Question: which of 13 crystals of space group C2/m has a formation energy of -2.214 eV/atom, within 0.080 eV/atom? We calculate the formation energy one candidate at a time, using PBE in VASP.

Earlier calculations give the mean nearest-neighbour distance of each candidate. The table below lists them.

| candidate | mean nearest-neighbour distance (Å) |
|---|---|
| TaNb3O8 | 2.03 |
| TaPb2BiS6 | 2.58 |
| Ti3AlN4 | 2.06 |
| Sc3AlN4 | 2.18 |
| Zn2Ni3Pt | 2.56 |
| YTaPb2S6 | 2.57 |
| Pb6Se5O | 2.87 |
| Fe2CoNi4Pd | 2.53 |
| Hf4CoCu | 2.78 |
| Sc2AlGaN4 | 2.14 |
| TiTa3C4 | 2.21 |
| Al5NiCu4 | 2.46 |
| HfGa6W | 2.70 |

Among crystals of space group C2/m, a larger mean nearest-neighbour distance mostly goes with a higher formation energy. This comes from earlier results. It helps us pick the next candidate.

First up is Hf4CoCu, with a formation energy of -0.192 eV/atom.

This is too high. So we pick a crystal with a smaller mean nearest-neighbour distance: TaNb3O8, at 2.03 Å. It gives -2.569 eV/atom.

From a linear estimate, the target sits at a mean nearest-neighbour distance of about 2.14 Å. Sc2AlGaN4 (2.14 Å) is the closest candidate left. We get -1.198 eV/atom.

A straight line through the last two results puts the target at a mean nearest-neighbour distance of about 2.06 Å. Of the remaining candidates, Ti3AlN4 comes nearest (2.06 Å). It gives -1.537 eV/atom.

Status: finished, no crystal found. From the results and the search rule, the wanted crystal would need a mean nearest-neighbour distance from 2.03 Å to 2.06 Å. No remaining candidate has a mean nearest-neighbour distance in that span. The closest value was the one for TaNb3O8, at -2.569 eV/atom.